Determination of the pressure at which LiAu2Sb2 (I4/mmm) attains a target density of states near the Fermi level

The pressure at which the density of states near the Fermi level of LiAu2Sb2 (I4/mmm) reaches 0.318 states/eV per atom, within 0.005 states/eV per atom, was sought by calculations at the PBEsol level with FLEUR MaX-R8.1. Prior to these calculations, the structures were relaxed with PBE. Calculations can be performed only at the following settings: 0, 0.5, 1, 1.5 and 2 GPa.

At 2 GPa, a value of 0.392 states/eV per atom was obtained in the first run. A value above the target was obtained in the first run, which used a setting at one end of the range. The search is therefore continued on the one remaining side, with 1.5 GPa. The result is 0.316 states/eV per atom. This lies within the tolerance, and the search is ended. The setting at which exactly 0.318 states/eV per atom would be obtained is estimated by interpolation at about 1.513 GPa.